## Finding the pressure that gives AlInSbP (Pmm2) a chosen density

The density of AlInSbP (Pmm2) is to be brought to 5.77 g/cm³, within 0.01 g/cm³, by varying the pressure. Each run is a PBEsol calculation in VASP. Only the settings 0, 0.5, 1, 1.5 and 2 GPa are available for runs.

The first run, at 0.5 GPa, gives 5.69 g/cm³. So far the value is too low, and pressure raises the density. Hence the next run uses 1 GPa. Result: 5.73 g/cm³. The last two runs give a linear estimate of about 1.50 GPa. At 1.5 GPa, the nearest available setting, the result is 5.77 g/cm³. This lies within the tolerance of the target, so no further run is needed. Total: three runs.